The following runs, performed with PBE in the unnamed plane-wave code, seek the strain along [110] under uniaxial stress that brings the minimum direct gap of GaAlSb2 (P-4m2) to 0.31 eV, with a tolerance of 0.01 eV. Calculations are available only at the following settings: 0, +1, +2 and +3 %.

At 0 %, the initial calculation yields 0.36 eV. At the extreme setting used first, the value was too high. This leaves only the settings on one side to be tried. The run at +1 % gives 0.31 eV. The deviation from the target is within the tolerance, and the search stops here.